The aim is an effective electron mass of 1.5 mₑ, within 0.1 mₑ, among 11 crystals of space group P-3m1. Each candidate gets its own r2SCAN calculation in VASP. Structures were relaxed beforehand with r2SCAN+rVV10.

Previous calculations give these band gaps for the candidates.

| candidate | band gap (eV) |
|---|---|
| NiH2O2 | 2.550 |
| In2Ge2S5 | 0.546 |
| Sc2Ge2O5 | 1.117 |
| CdH2O2 | 2.239 |
| Ge2Bi2Se5 | 0.633 |
| Lu2Ge2O5 | 0.768 |
| In2Ge2O5 | 0.489 |
| Y2Ge2Te5 | 1.020 |
| Sc4GeTe7 | 0.689 |
| Ge2Sb2Se5 | 0.339 |
| Ge2Bi2Te5 | 0.773 |

Guiding the choice: in earlier results for crystals of space group P-3m1, those with a larger band gap mostly had a larger effective electron mass. For Ge2Bi2Te5, the first candidate, the calculated effective electron mass is 0.1 mₑ. Since this falls short, a candidate with a larger band gap is chosen: NiH2O2 (2.550 eV), which returns 1.6 mₑ. Close enough to 1.5 mₑ. This crystal is the one, found after two runs.